Selection from crystals of space group R32 on the basis of minimum direct gap

For a set of 12 crystals of space group R32, a candidate with a minimum direct gap of 2.70 eV, within 0.10 eV, was sought. The calculations were performed with GPAW 26.7.0 and LDA, one candidate at a time. The crystal structures had been relaxed beforehand with PBE. The following table gives the known mean atomic mass for each candidate.

| candidate | mean atomic mass (u) |
|---|---|
| GaInO3 | 46.51 |
| ZrAl2PbO6 | 44.84 |
| BaZrAl2O6 | 37.85 |
| YAlO3 | 32.78 |
| TiAl2PbO6 | 40.50 |
| Ca2SiCO6 | 21.62 |
| HfAl2PbO6 | 53.56 |
| LaAl2BiO6 | 49.78 |
| KBe2BO3F2 | 17.10 |
| SrHfAl2O6 | 41.61 |
| LaIn2BO6 | 47.54 |
| LaYSc2O6 | 41.37 |

For crystals of space group R32, earlier results indicate that the minimum direct gap is mostly smaller when the mean atomic mass is higher. This relation was applied in selecting the candidates. The calculation for KBe2BO3F2, chosen as the first candidate, yielded 5.69 eV. This result is too high, so a crystal with a higher mean atomic mass was chosen next: LaYSc2O6, whose mean atomic mass is 41.37 u. It gave 3.84 eV. Since the value exceeded the target, LaAl2BiO6, with a higher mean atomic mass of 49.78 u, was calculated next, yielding 2.67 eV. Since this result lies within the tolerance, the search was concluded with this crystal.